Our goal is a crystal with a formation energy of -0.688 eV/atom, within 0.100 eV/atom, among 10 crystals that contain scandium. With r2SCAN in VASP, we calculate one candidate at a time until we find one.

Before starting, we gather the mean nearest-neighbour distance of each candidate from earlier calculations in the following table.

```
candidate            mean nearest-neighbour distance (Å)
Sr3Sc3In2C2 (P-4m2)                                 2.62
LaLu5Sc2O12 (Cm)                                    2.13
Y2ScInN4 (Cccm)                                     2.34
Y3Sc2GaN6 (Cm)                                      2.23
Sc7InN8 (Cmmm)                                      2.24
ScIn2N3 (Cmc2_1)                                    2.12
Sc6VTe2 (P-62m)                                     2.86
ScNbO4 (P2/c)                                       1.94
Sc4AlInN6 (C2/m)                                    2.17
YSc6InN8 (C2/m)                                     2.25
```

The choice of candidates is guided by earlier results for crystals that contain scandium, in which a larger mean nearest-neighbour distance mostly comes with a higher formation energy.

We begin the search with LaLu5Sc2O12, obtaining a formation energy of -3.799 eV/atom.

Because the value is below the target, we look for a larger mean nearest-neighbour distance and take Sc6VTe2 (2.86 Å). Its result is -0.623 eV/atom.

The search among the crystals is complete, since this one meets the target of -0.688 eV/atom.